Using TASK in GPAW, we calculated the band gap for one candidate at a time in order to find which of 10 crystals that contain zirconium reaches 3.7 eV within 0.2 eV. All calculations were carried out on structures relaxed beforehand with PBEsol.

Below, the candidates are listed together with their previously known mean atomic mass.

```json
[
  {"candidate": "BaZrO3 (cubic perovskite)", "mean atomic mass (u)": 55.3},
  {"candidate": "SrZrO3 (cubic perovskite)", "mean atomic mass (u)": 45.4},
  {"candidate": "Ba3ZrTi2O9 (P-3m1)", "mean atomic mass (u)": 49.5},
  {"candidate": "ZrHfPb2O6 (P4mm)", "mean atomic mass (u)": 78.0},
  {"candidate": "ZrPdSn (half-Heusler)", "mean atomic mass (u)": 105.5},
  {"candidate": "ZrTiPb2O6 (P4mm)", "mean atomic mass (u)": 64.9},
  {"candidate": "Zr2SiGeO8 (I-4)", "mean atomic mass (u)": 34.3},
  {"candidate": "Ba2ZrO4 (I4/mmm)", "mean atomic mass (u)": 61.4},
  {"candidate": "ZrNiSn (half-Heusler)", "mean atomic mass (u)": 89.5},
  {"candidate": "ZrHfSiGeO8 (Pm)", "mean atomic mass (u)": 41.5}
]
```

Among crystals that contain zirconium, earlier results show that a higher mean atomic mass generally goes with a smaller band gap. This trend guided the choice of candidates.

Ba3ZrTi2O9 was calculated first, with a band gap of 3.0 eV. Since the value was too low, ZrHfSiGeO8 was calculated next, its mean atomic mass of 41.5 u being lower. The result was 3.8 eV. This crystal thus satisfies the target of 3.7 eV and concludes the search.